Target for Al4CO4 (Cmc2_1): lattice parameter b of 8.5567 Å, tolerance 0.0030 Å. The setting varied is share of O replaced by S. Calculations use PBEsol in the unnamed code. The grid of settings is fixed at 0, 3.12, 6.25 and 12.5 %, so every run has to use one of these.

The first calculation, at 6.25 %, returns 8.5815 Å. The value is above target. To find the direction, a second run at 12.5 % gives 8.6345 Å. Straight-line estimate: 3.3 %. Next run at 3.12 %, the nearest available, returns 8.5576 Å. The target is met within tolerance after three runs. No further runs.